The search is for one of 10 films that contain selenium with an ionisation energy of 5.04 eV, give or take 0.07 eV. Each candidate is calculated in turn with PBE in VASP. Earlier calculations already give the band gap of each candidate, as listed below.

| candidate | crystal structure | film | band gap (eV) |
|---|---|---|---|
| BaSeS(010) | Cc | 9.8 Å | 1.3 |
| Bi2Sb2Te5Se(010) | Cm | 4.3 Å | 1.5 |
| Cd4SeS3(010) | Cm | 8.5 Å | 1.8 |
| Ga2SeS2(100) | Imm2 | 3.7 Å | 2.5 |
| Hg5Te2Se2S(11-20) | R3m | 4.5 Å | 1.2 |
| BaAg2SnSe4(001) | I222 | 8.6 Å | 1.0 |
| Sc2GeTe2Se2(100) | Imm2 | 8.6 Å | 0.6 |
| Mg3SnPb2Se6(010) | C2/m | 12.4 Å | 0.9 |
| Zn2Cd3Se3S2(010) | Cm | 8.3 Å | 1.6 |
| Mg4TeSe3(11-20) | R3m | 8.7 Å | 2.3 |

The choice is guided by a pattern seen earlier in films that contain selenium. Those whose band gap is larger mostly have a higher ionisation energy.

1. The search begins with BaSeS(010), giving 4.37 eV.
2. The result is below the target, so we turn to a crystal with a larger band gap, namely Cd4SeS3(010) (1.8 eV), which gives 6.03 eV.
3. On a straight line through the last two results, the target falls at a band gap of about 1.5 eV. So we try Bi2Sb2Te5Se(010), the closest one left at 1.5 eV, and get 5.01 eV.

This crystal fits the target of 5.04 eV, and the search ends here.